**How I found the biaxial strain in the (001) plane for a chosen band gap in AlGa6SbAs6 (Cm)**

To find the biaxial strain in the (001) plane that brings the band gap of AlGa6SbAs6 (Cm) to 0.37 eV (within 0.01 eV), I ran a series of PBE calculations in SIESTA. The structures were relaxed beforehand with PBEsol, not with the method used for these values. Keep in mind that I can only compute at -1.6, -0.8, 0 and +0.8 %.

I started at 0 % and got 0.41 eV.

This is above the target, but one run isn't enough to know where to go, so the second run was at -0.8 %, giving 0.44 eV.

A straight line through the last two runs reaches the target at about +1.07 %. The nearest setting I can use is +0.8 %, which gives 0.37 eV.

That is within the tolerance, so I stopped there.